### A target mean nearest-neighbour distance among crystals that contain strontium

The aim was to find, among 11 crystals that contain strontium, one whose mean nearest-neighbour distance is 2.530 Å to within 0.020 Å, calculating candidates one after another with LDA in VASP. The candidates and their known mean atomic mass are as follows.

```json
[
  {"candidate": "SrNbBiS6", "structure": "P312", "mean atomic mass (u)": 64.65},
  {"candidate": "SrAg2Si2", "structure": "I4/mmm", "mean atomic mass (u)": 71.91},
  {"candidate": "Sr2TiNbSe6", "structure": "P-3m1", "mean atomic mass (u)": 78.98},
  {"candidate": "Sr2ZrTiO6", "structure": "Fm-3m", "mean atomic mass (u)": 41.03},
  {"candidate": "BaSr2Sn3O9", "structure": "P-3m1", "mean atomic mass (u)": 54.18},
  {"candidate": "SrSnS2", "structure": "P2_1/c", "mean atomic mass (u)": 67.61},
  {"candidate": "SrHfGa10Fe2", "structure": "Pmmm", "mean atomic mass (u)": 76.79},
  {"candidate": "SrAlGeH", "structure": "P3m1", "mean atomic mass (u)": 47.06},
  {"candidate": "BaSrO2", "structure": "R-3m", "mean atomic mass (u)": 64.24},
  {"candidate": "BaSrZrHfO6", "structure": "Pmmm", "mean atomic mass (u)": 59.07},
  {"candidate": "Sr2ZrHfO6", "structure": "Amm2", "mean atomic mass (u)": 54.09}
]
```

For crystals that contain strontium, earlier results show a larger mean nearest-neighbour distance mostly where the mean atomic mass is higher, so this trend guides the search. We started with SrAlGeH, which gives 2.110 Å. This is too low, so we turned to a crystal with a higher mean atomic mass: SrNbBiS6, whose mean atomic mass is 64.65 u, gives 2.520 Å. The target, 2.530 Å, is thus matched within the tolerance, and the search ends with this crystal after two runs.